Among 15 crystals that contain caesium, we search for one whose maximum zone-centre phonon frequency without LO shift equals 231.59 cm⁻¹ to within 30.00 cm⁻¹. Each candidate is calculated in turn with LDA in VASP 6.6.1. For each candidate, the table below lists the volume per atom obtained in earlier calculations.

```
candidate,structure,volume per atom (Å³)
CsPbIBr2,P4/mmm,41.420
CsBa2PBr2,P-6m2,36.655
Cs2InBiF6,Fm-3m,21.031
CsSnI2Br,P4/mmm,41.768
Cs2Zn3TeN2,P6/mmm,27.753
Cs2TlNiF6,Fm-3m,16.500
Cs4WTeO6,P3,24.975
CsKO,half-Heusler,23.890
Cs2SnPbI6,P4/m,44.084
CsPbF3,cubic perovskite,21.142
Cs2YAgF6,Fm-3m,18.064
CsPbHBr2,P4/mmm,30.689
CsSrF3,cubic perovskite,20.221
Cs2CdSe2O6,R-3m,17.505
Cs2KYF6,Fm-3m,19.339
```

Earlier results for crystals that contain caesium show that those with a larger volume per atom mostly have a lower maximum zone-centre phonon frequency without LO shift. This trend guides the choice among the candidates.

Starting with Cs2InBiF6, we obtain a maximum zone-centre phonon frequency without LO shift of 429.94 cm⁻¹. Since the value is too high, we move to a crystal with a larger volume per atom, namely Cs4WTeO6 at 24.975 Å³. Its result is 930.20 cm⁻¹. The value for Cs4WTeO6 went away from the target rather than toward it. Clearly the volume per atom is not the whole story, and the search continues. As the value is too high, the next candidate should have a larger volume per atom. For Cs2SnPbI6, with 44.084 Å³, the calculation gives 118.72 cm⁻¹. Fitting a straight line to the last two results places the target at a volume per atom of about 41.426 Å³. Among those left, CsPbIBr2 with 41.420 Å³ comes closest, and the calculation returns 107.64 cm⁻¹. Contrary to the expected tendency, CsPbIBr2 lies further from the target. The volume per atom alone does not decide the outcome, and we continue. Since the value is too low, we move to a crystal with a smaller volume per atom, namely CsBa2PBr2 at 36.655 Å³. Its result is 240.09 cm⁻¹. This crystal is therefore the one being looked for, and the search stops.